Among 16 crystals that contain gallium, the one with a band gap of 0.92 eV, within 0.07 eV, was sought. The band gap was calculated for one candidate at a time at the WC level with Elk. Prior to these calculations, all structures were relaxed at the PBE level.

The candidates are listed below together with their known mean atomic mass.

| candidate | structure | mean atomic mass (u) |
|---|---|---|
| GaAlP2 | P3m1 | 39.66 |
| AlGaCu2O4 | P-3m1 | 35.97 |
| Sc2GaN3 | P-3m1 | 33.61 |
| GaInAs2 | P-4m2 | 83.60 |
| GaN | wurtzite | 41.87 |
| YGaN2 | R-3m | 46.66 |
| GaIn2Sb2P | P3m1 | 95.64 |
| GaBPN | P3m1 | 31.38 |
| GaN | zinc blende | 41.87 |
| GaAl3N4 | P-43m | 25.84 |
| GaSb | Immm | 95.74 |
| Ga2SbP | R-3m | 73.05 |
| AlGaInAs3 | P3m1 | 72.72 |
| GaInCu2O4 | P-3m1 | 46.95 |
| GaAs | zinc blende | 72.32 |
| AlGaInSb3 | P3m1 | 96.13 |

For crystals that contain gallium, earlier results indicate that the band gap is mostly smaller when the mean atomic mass is higher. This relation was applied in selecting the candidates.

1. For AlGaInSb3, the first candidate, the band gap was calculated as 0.00 eV.
2. A crystal with a lower mean atomic mass was required, since the result was too low. For GaAs, with 72.32 u, the calculation yielded 0.00 eV.
3. Since the value fell short of the target, GaInCu2O4, with a lower mean atomic mass of 46.95 u, was calculated next, yielding 0.28 eV.
4. The value being below the target, the next candidate was GaBPN, which has a lower mean atomic mass (31.38 u). It gave 0.35 eV.
5. The result lay below the target. Accordingly, a candidate with a lower mean atomic mass was selected, namely GaAl3N4 (25.84 u), which gave 3.25 eV.

The search was ended without a match after five runs. From the results obtained and the rule used to guide the search, the wanted crystal would be expected to have a mean atomic mass between 25.84 u and 31.38 u, but none of the untried candidates falls within this interval. The closest value was found for GaBPN, at 0.35 eV.